## Choosing pressure to set the volume per atom of HfO2 (P4_2/nmc)

The aim is to find the pressure at which HfO2 (P4_2/nmc) has a volume per atom of 10.64 Å³, to within 0.02 Å³. I use PBEsol in Quantum ESPRESSO 7.5. Runs are available at 0, 2.5, 5 and 7.5 GPa and at no other settings.

The first run, at 0 GPa, gives 10.90 Å³.

My current result is too high, and pressure lowers the volume per atom. I therefore chose 5 GPa and obtained 10.64 Å³. That is within the tolerance, so the search ends here.